Among 13 crystals that contain niobium, the aim is to find one with a formation energy of -0.604 eV/atom, within 0.100 eV/atom, calculating one candidate at a time with PBEsol in GPAW.

Earlier calculations give the mean nearest-neighbour distance of each candidate, as listed below.

| candidate | mean nearest-neighbour distance (Å) |
|---|---|
| NbCo6W (P-6m2) | 2.4602 |
| TaNbAs2P2 (Cm) | 2.5136 |
| NbMo3N4 (P2/m) | 2.1626 |
| ZrNbC2 (P4/mmm) | 2.2649 |
| TaNb3O8 (Cmmm) | 2.0098 |
| Ba2ZrNbO6 (P4/mmm) | 2.2184 |
| Sr2NbRuO6 (P4/mmm) | 2.1119 |
| TaNbCS (Imm2) | 2.3191 |
| Ta2NbAs2P (Pm) | 2.4765 |
| ScNbSn4 (I422) | 2.9088 |
| Nb2CuRu (I4/mmm) | 2.7427 |
| Hf5NbC4 (P-3m1) | 2.2193 |
| Nb4C3N (Pm-3m) | 2.2132 |

Within crystals that contain niobium, earlier results show that the formation energy is mostly higher where the mean nearest-neighbour distance is larger. This tendency guides the selection. The first candidate is ScNbSn4, with a formation energy of -0.223 eV/atom. Too high a result points to a smaller mean nearest-neighbour distance, and TaNbAs2P2, at 2.5136 Å, is calculated next, yielding -0.660 eV/atom. With this result inside the tolerance, the search among crystals ends after two runs.